**Searching crystals that contain nitrogen for a given maximum zone-centre phonon frequency without LO shift**

Using r2SCAN calculations in the unnamed code, one crystal at a time, we look among 9 crystals that contain nitrogen for a maximum zone-centre phonon frequency without LO shift of 974 cm⁻¹, within 9 cm⁻¹. The mean atomic mass is already known for every candidate and is listed in the table below.

```
candidate,structure,mean atomic mass (u)
AlIn5N6,Pmm2,57
ZrHf3N4,P-6m2,85
MgSiN2,Pna2_1,20
YSc3InN5,I4mm,41
YAl2N3,P3m1,31
Zr2TiTaN4,P4/mmm,58
ZrTiN,Pmn2_1,51
Al5GaP3N3,P3m1,28
Hf2TaC2N,P3m1,96
```

Earlier results for crystals that contain nitrogen show that mean atomic mass and maximum zone-centre phonon frequency without LO shift mostly move in opposite directions, so that a higher mean atomic mass tends to go with a smaller value of maximum zone-centre phonon frequency without LO shift. We use this to guide the choice among the candidates.

For ZrTiN, our first candidate, the result is 571 cm⁻¹.

Since the result is too low, we choose MgSiN2, whose mean atomic mass of 20 u is lower. The calculation gives 968 cm⁻¹.

MgSiN2 meets the target with 968 cm⁻¹, after two runs.